**Search among crystals of three elements for a crystal with a prescribed mean nearest-neighbour distance**

We sought which of 14 crystals of three elements has a mean nearest-neighbour distance of 2.67 Å, within 0.03 Å, calculating the mean nearest-neighbour distance one candidate at a time with SevenNet-l3i5 in SevenNet.

The mean atomic mass of each candidate, which was already known, is listed in the following table.

| candidate | structure | mean atomic mass (u) |
|---|---|---|
| Cr2CN | P-6m2 | 32.5 |
| Y2AlN3 | R3 | 41.1 |
| SrTiO3 | P4mm | 36.7 |
| TaAsO4 | Pmn2_1 | 53.3 |
| Ru3OsB8 | Amm2 | 48.3 |
| CsPbF3 | cubic perovskite | 79.4 |
| ZrHfC2 | R-3m | 73.4 |
| Al2CoNi | P4/mmm | 42.9 |
| Mg4CdO5 | I4/mmm | 29.0 |
| Y3AlF12 | Im-3m | 32.6 |
| Fe2Co3Ag3 | P4mm | 76.5 |
| Nb6CoCu | Pm-3 | 85.0 |
| Ti3NbCo8 | R3m | 59.0 |
| Al5CuPt | Cm | 56.2 |

Earlier results for crystals of three elements show that those with a higher mean atomic mass mostly have a larger mean nearest-neighbour distance. This guides the choice among the candidates.

Calculated first, Ti3NbCo8 has a mean nearest-neighbour distance of 2.48 Å. As the result is too low, ZrHfC2 was taken next because of its higher mean atomic mass, 73.4 u, and it gives 2.34 Å. The result for ZrHfC2 runs counter to the rule of thumb and lies further from the target, so the mean atomic mass does not settle the matter by itself. Since the result falls short of the target, we moved to a higher mean atomic mass and calculated CsPbF3 (79.4 u), obtaining 2.65 Å. This matches the target of 2.67 Å within the tolerance, so this crystal is the one in question.